Among 13 crystals of space group P3m1, a crystal with a longitudinal speed of sound of 7.852 km/s, within 0.200 km/s, is sought. Each longitudinal speed of sound comes from a PET-OMAD-S calculation in UPET, done one candidate after another.

Earlier calculations give the volume per atom for each candidate, as listed below.

```
candidate   volume per atom (Å³)
MgCd2Te2Se                  31.6
ZrTaWC3                     11.2
Si4GeC                      17.0
MgMoN2                       9.8
Al3Ga2BSb6                  27.0
BeCd3Se2S2                  23.6
YScN2                       15.1
TaWMoAs3                    16.2
Ga2InSb3                    30.5
Be5CdSe6                    18.5
In2CS                       20.6
Al4AsP3                     21.1
HfMoC                       13.8
```

Earlier results for crystals of space group P3m1 show that those with a larger volume per atom mostly have a lower longitudinal speed of sound, and this guides the choice.

The search begins with Ga2InSb3, which gives 3.656 km/s.

ZrTaWC3 follows, as its volume per atom of 11.2 Å³ is smaller and the last result was too low. The result is 6.477 km/s.

Too low. Next comes MgMoN2, whose volume per atom is smaller at 9.8 Å³, and it gives 7.766 km/s.

That value lies within the tolerance, and the search among crystals ends here after three runs.